# Finding the pressure that gives Be2C (Fm-3m) a target volume per atom

For Be2C (Fm-3m), we look for the pressure at which the volume per atom comes to 6.71 Å³ within 0.01 Å³. All runs use PBE and are done in the unnamed code. Runs can be done at -2, -1, 0, 0.3, 0.7, 1.5, 3, 5, 7.5 and 10 GPa, but not at any setting in between or beyond.

A first calculation at 0 GPa yields 6.76 Å³. The current result is too high. Given that pressure lowers the volume per atom, the setting 3 GPa is the sensible next step, and it yields 6.66 Å³. A straight line through the last two runs reaches the target at about 1.50 GPa. The nearest available setting is 1.5 GPa, which gives 6.71 Å³. That falls close enough to 6.71 Å³, and the search is done.

All runs from this study are collected in the following table, from first to last.

```
pressure (GPa)	volume per atom (Å³)
0	6.76
3	6.66
1.5	6.71
```